At which pressure would the mean nearest-neighbour distance of Hf2SiC (R-3m) come to 2.3822 Å, within 0.0020 Å? We answered this with PBE runs in VASP. Runs were possible only at 0, 2, 4 and 8 GPa.

A first run at 2 GPa gave 2.4054 Å. 4 GPa came next and gave 2.3971 Å. It was chosen because the value had been too high and pressure usually brings the atoms closer together. A linear estimate from the last two runs put the target near 7.6 GPa, so we ran at 8 GPa, the closest setting available. It gave 2.3817 Å. This met the target of 2.3822 Å within the tolerance after three runs in total.